Which share of Mg replaced by In yields the wanted maximum gap near the Fermi level in Mg3ZnO4 (Pmmm)

Which share of Mg replaced by In gives Mg3ZnO4 (Pmmm) a maximum gap near the Fermi level of 1.557 eV? A deviation of up to 0.080 eV is accepted. The maximum gap near the Fermi level is calculated with LDA in SIESTA. PBEsol was used for the relaxation that preceded these calculations. Calculations can be done for 0, 4.17, 8.33 and 16.67 % and for no other setting.

Start at 0 %. This gives 3.053 eV. The value from the first run is too high. That run used an extreme setting, so every remaining setting lies on one side. We try 8.33 % next and get 2.091 eV. A linear estimate from the last two points gives about 13.0 %. We run the closest available setting, 16.67 %, and get 1.529 eV. This meets the target, 1.557 eV, within the tolerance. The search took three runs.